The minimum direct gap of TaNbO5 (P2/m) should reach 1.582 eV, within 0.007 eV. The biaxial strain in the (100) plane needed for this is found by LDA calculations in SIESTA. The calculations use structures relaxed with r2SCAN. Calculations are available only at -1, -0.5, 0, +0.5 and +1 %.

The first run, at 0 %, gives 1.616 eV. Since the value is too high and one point gives no direction, -0.5 % is tried next, giving 1.652 eV. By linear estimate from the last two runs, the target lies at about +0.47 %. The run at +0.5 %, the nearest setting available, gives 1.579 eV. The run at +0.5 % gives 1.579 eV and meets the target of 1.582 eV, after three runs.